Finding a target band gap in crystals that contain zinc

We search 12 crystals that contain zinc for one with a band gap of 4.9 eV, within 0.1 eV. Each candidate is calculated separately with LAK in VASP 6.6.1. The structures were relaxed beforehand with PBE. For all candidates, the mean atomic mass is known in advance:

| candidate | structure | mean atomic mass (u) |
|---|---|---|
| Mg2Zn3S5 | R3m | 40.5 |
| Zn3Te2S | I-4m2 | 80.6 |
| MgHfZn3O6 | R3m | 45.0 |
| ZnSO4 | F-43m | 26.9 |
| Zn2SiSnN4 | Pc | 41.7 |
| Mg2Zn5CdTe8 | R3m | 94.3 |
| TiZn2GeO6 | R3 | 34.7 |
| ZnSnO3 | C2/m | 46.4 |
| Zn3P2 | P4_2/nmc | 51.6 |
| Zn2HgO3 | C2 | 63.2 |
| Mg2ZnGeO4 | R3m | 31.3 |
| MgZnGeO4 | Imma | 32.3 |

In crystals that contain zinc, a smaller band gap mostly goes with a higher mean atomic mass, according to earlier results. This guides the search. We calculate MgHfZn3O6 first and get 2.4 eV. The value is below the target. We move to a lower mean atomic mass and try ZnSO4 (26.9 u), which gives 4.9 eV. ZnSO4 gives 4.9 eV, close enough to 4.9 eV. Total: two runs.